# Finding a crystal with a given minimum direct gap among crystals of three elements

The question is which of 16 crystals of three elements has a minimum direct gap of 3.2 eV. A tolerance of 0.2 eV is allowed. Each candidate is calculated one at a time with optB88-vdW in SIESTA. Each candidate's formation energy was calculated before. The values are listed here.

```
candidate  structure  formation energy (eV/atom)
LaSiO           R-3m                      −2.312
B6AsP5            Cm                      −0.388
TaNbO5          I4mm                      −2.832
SnSiO4         P-3m1                      −1.702
ScInN2        P4/mmm                      −1.124
Zn2SeS         P-4m2                      −0.833
LiAlO2      P4_12_12                      −2.992
K2MgCl4       I4/mmm                      −2.429
GaInP2         P-4m2                      −0.296
LuSiO           R-3m                      −2.327
BiVO4       I4_1/amd                      −2.203
LiGaO2      P4_12_12                      −2.204
ZnSnO2          Imma                      −1.353
Zn2SeS        P6_3mc                      −0.828
Ge7SnTe8          Cm                      −0.134
Cd6Se5S           Cm                      −0.652
```

The choice rests on earlier results for crystals of three elements. There, a higher formation energy mostly comes with a smaller minimum direct gap.

1. The first calculation is for SnSiO4. It yields 1.0 eV.
2. Too low. The next candidate needs a lower formation energy. We take LiAlO2, at −2.992 eV/atom. The result is 4.6 eV.
3. A straight line through the last two results puts the target at a formation energy of about −2.490 eV/atom. Among those left, K2MgCl4 comes nearest, at −2.429 eV/atom. It gives 5.2 eV.
4. K2MgCl4 did not behave as expected. Its value moved away from the target. The formation energy alone does not decide the result. We continue. Since the value exceeds the target, the search turns to a crystal with a higher formation energy, namely BiVO4 (−2.203 eV/atom). The result is 2.8 eV.
5. Draw a straight line through the last two points. It meets the target near a formation energy of −2.241 eV/atom. LiGaO2 is closest, at −2.204 eV/atom, and yields 3.1 eV.

This matches the target of 3.2 eV. The crystal sought is found after five runs.